Among 13 crystals of four elements, we look for one with a minimum direct gap within 0.1 eV of 3.8 eV. Calculations with PBEsol in the unnamed code are run for one candidate at a time. Earlier calculations give the volume per atom of each candidate, as listed in the table below.

| candidate | structure | volume per atom (Å³) |
|---|---|---|
| LaSc2BiO6 | R32 | 13.0 |
| Li2ScGaO4 | C2/m | 9.5 |
| Al4HgAs4Se | R3m | 23.8 |
| YBiSeO2 | Cmcm | 17.6 |
| Ga3CuP2Se2 | P-4m2 | 20.8 |
| La2ZnSiO6 | R-3 | 11.1 |
| Ba2YNbO6 | Fm-3m | 14.9 |
| LaAl2AsO6 | R32 | 10.3 |
| K2TiSb2S6 | P-3 | 25.2 |
| MgZn2Cd3O6 | P31m | 13.8 |
| Sc2GaIn2N5 | C2/m | 11.4 |
| Ba2CaTi3O9 | Cmmm | 12.1 |
| LaLuSc2O6 | I-42m | 12.4 |

The choice is guided by earlier results for crystals of four elements, in which a larger volume per atom mostly comes with a smaller minimum direct gap.

1. Our first choice is Sc2GaIn2N5, and its minimum direct gap is 1.6 eV.
2. Since the value is too low, we choose Li2ScGaO4, whose volume per atom is smaller, at 9.5 Å³. Its result is 3.9 eV.

The search is therefore complete after two runs, and this crystal is the answer.